Calculations with r2SCAN in VASP were used to establish the biaxial strain in the (001) plane at which AlF3 (ReO3 type) attained a density of 3.01 g/cm³, with a tolerance of 0.01 g/cm³. The grid of settings comprised -3, -2, -1 and 0 % only.

A first calculation was made at -2 % and gave 3.12 g/cm³.

The result was too high. It is known that stretching a crystal usually lowers its density. The search therefore moved to 0 %, and this run gave 3.01 g/cm³.

This lay close enough to the target of 3.01 g/cm³, and the search stopped after two runs.